We looked among 9 sheets that contain lead for one whose energy above the bulk came to 0.48 J/m², within 0.01 J/m², calculating one candidate after another with LDA in SIESTA 5.4.2. The table below shows the layer spacing for every candidate, taken from earlier calculations.

```
candidate      form  layer spacing (Å)
CdPbTe2    3 layers             8.1526
PbF4       2 layers             3.7163
Sn3PbO4    2 layers             4.7653
PbSe       2 layers             5.8450
SnPb2O3    2 layers             4.8298
MgPbO2     2 layers             4.2455
PbBi2Te4   2 layers            13.7658
PbSeO3     2 layers             4.0992
PbI2       2 layers             6.8097
```

Earlier results for sheets that contain lead showed that those with a larger layer spacing mostly had a lower energy above the bulk, and this guided the choice. The search began with PbBi2Te4, which gave 0.38 J/m². Since the value was below the target, CdPbTe2 was tried next, with a smaller layer spacing of 8.1526 Å. The result was 0.35 J/m². The result for CdPbTe2 moved away from the target, against the rule of thumb, so the layer spacing was not all that counted. The search went on. Since the value was below the target, PbI2 was tried next, with a smaller layer spacing of 6.8097 Å. The result was 0.17 J/m². With PbI2, the result drifted away from the target, showing that the layer spacing was not the whole story. The search carried on. Since the value was below the target, PbF4 was tried next, with a smaller layer spacing of 3.7163 Å. The result was 0.48 J/m². This crystal met the target, and the search ended there.